### Matching a target volume per atom within a set of crystals that contain oxygen

We searched 12 crystals that contain oxygen for a volume per atom of 15.58 Å³ (within 0.30 Å³). The volume per atom of each candidate was computed in turn with PBE+U in VASP 6.6.1. The mean atomic mass of each candidate is already available, as the following table shows.

```
candidate	structure	mean atomic mass (u)
Sr2Cd3Ni7O14	C2/m	44.1
NiPbBiO5	C2/m	69.4
Mn3CoO7	R-3	30.5
VSn2O4	P4_2/mbc	50.3
V3CrCdO10	C2/m	31.8
BaNb5VO16	Amm2	39.5
Li2FeBO4	Pc	18.1
K5MnFe2O6	I-42d	32.7
Mn2Cu3SbO6	C2/m	43.2
CrGeO3	P-1	34.5
Rb2Co2Si2O7	P-31m	35.2
Cs6MnO4	P6_3mc	83.3
```

For crystals that contain oxygen, earlier results indicate that the volume per atom is mostly larger where the mean atomic mass is higher. We rely on this when choosing candidates.

For CrGeO3, the first candidate, we obtain 10.94 Å³. Being below the target, this calls for a candidate with a higher mean atomic mass. VSn2O4, at 50.3 u, gives 15.69 Å³. This is within the tolerance of the target value, so this crystal is the one we were looking for, found after two runs.